# Pressure as a handle on the lattice parameter a of SrZrO3 (P4mm)

The question here is which pressure brings the lattice parameter a of SrZrO3 (P4mm) to 4.1268 Å, with a tolerance of 0.0030 Å. The runs were done with PBE in GPAW 26.7.0. The set of possible settings is limited to 0, 3, 6 and 9 GPa.

We start at 0 GPa and obtain 4.1525 Å.

So far the result is too high, and pressure usually shortens the lattice parameters. That points to 3 GPa as the next setting. It gives 4.1287 Å.

That is within the tolerance, which ends the search after two runs.